Candidates: 13 crystals of space group Imma that contain oxygen. Target: a band gap of 2.4 eV, within 0.1 eV. Method PBE, code VASP 6.6.1, one candidate per run.

Previously calculated formation energy for each candidate:

```json
[
  {"candidate": "RbTeSeO6", "formation energy (eV/atom)": -0.951},
  {"candidate": "BaPbO3", "formation energy (eV/atom)": -1.692},
  {"candidate": "CaTiO3", "formation energy (eV/atom)": -3.155},
  {"candidate": "TaCo2O4", "formation energy (eV/atom)": -1.549},
  {"candidate": "MgZnSnO4", "formation energy (eV/atom)": -1.847},
  {"candidate": "SrPbO3", "formation energy (eV/atom)": -1.720},
  {"candidate": "InGaZnO4", "formation energy (eV/atom)": -1.614},
  {"candidate": "LiMnFeO4", "formation energy (eV/atom)": -1.659},
  {"candidate": "PbTiO3", "formation energy (eV/atom)": -2.302},
  {"candidate": "LaLuCl2O2", "formation energy (eV/atom)": -3.062},
  {"candidate": "MgGa2O4", "formation energy (eV/atom)": -2.142},
  {"candidate": "ZnAlInO4", "formation energy (eV/atom)": -2.005},
  {"candidate": "Mg3ZnO4", "formation energy (eV/atom)": -2.374}
]
```

Trend from earlier results, limited to crystals of space group Imma that contain oxygen: higher formation energy, mostly smaller band gap. Candidates are picked accordingly.

The first candidate is TaCo2O4, with a calculated band gap of 0.0 eV. The value is below the target, so Mg3ZnO4 comes next. Its formation energy, -2.374 eV/atom, is lower, and its result is 2.4 eV. This is the crystal sought, and the search ends.